# The mean nearest-neighbour distance of Co3NiSi8 (Pmmm) as a function of strain along [001] under uniaxial stress

Calculations with SevenNet-l3i5 in SevenNet are used to find the strain along [001] under uniaxial stress at which the mean nearest-neighbour distance of Co3NiSi8 (Pmmm) comes to 2.3199 Å, to within 0.0004 Å. Calculations are available only at 0, +1, +2 and +3 %.

Initially, a run is made at 0 %. It returns 2.3107 Å. Stretching a crystal usually moves its atoms apart, as is known. As the value so far is too low, the search continues with +1 %, which produces 2.3137 Å. A straight line through the two most recent results suggests the target near +3.1 %. The closest available setting is at +3 %, and there the value is 2.3197 Å. The value is thus close enough to the target of 2.3199 Å, and the search concludes.